For Si2GeC (R3m), I need the biaxial strain in the (0001) plane that brings the Fermi velocity to 5.765 ×10⁵ m/s, within 0.060 ×10⁵ m/s. The runs use PBE in VASP. I have no settings other than -1, -0.5, 0, +0.5 and +1 % to work with.

I start at 0 %. It gives 6.012 ×10⁵ m/s.

The value is too high, and one run gives no direction. Second run at +1 %: 5.498 ×10⁵ m/s.

The last two points, joined by a straight line, put the target near +0.48 %. Closest available: +0.5 %. It gives 5.742 ×10⁵ m/s.

This result is within the tolerance, so no further runs are needed.